To determine the biaxial strain in the (0001) plane at which Al3Ga5Se6S2 (P3m1) attains a volume per atom of 24.50 Å³, within 0.05 Å³, a series of PBE+D3(BJ) calculations was carried out in GPAW. Calculations are available only at -1, 0, +1 and +2 %, so the search is confined to these settings.

The search begins at 0 %, where the value is 23.83 Å³.

It is known that stretching a crystal usually gives it more volume. As the result so far was too low, the search continued with +1 %, yielding 24.17 Å³.

According to a linear estimate from the last two runs, the target lies near +2.0 %. At +2 %, the nearest setting available, the calculation yields 24.51 Å³.

This is close enough to the target of 24.50 Å³, and the search ended after three runs.